**Pressure required for a given minimum direct gap in HgAsI2N (Amm2)**

At which pressure does the minimum direct gap of HgAsI2N (Amm2) reach 1.26 eV, within 0.02 eV? This is determined by calculations with vdW-DF-cx in VASP. The crystal structures had been relaxed beforehand with rev-vdW-DF2. No settings other than 0, 1.5, 3 and 6 GPa can be run.

A first run at 1.5 GPa gives 1.19 eV. The value is below the target. A second run at 3 GPa is made to find the direction and gives 1.06 eV. By a straight line through the two latest results, the target lies at about 0.7 GPa. The run at 0 GPa, nearest to it, gives 1.27 eV. This falls within the tolerance, so no further settings were tried.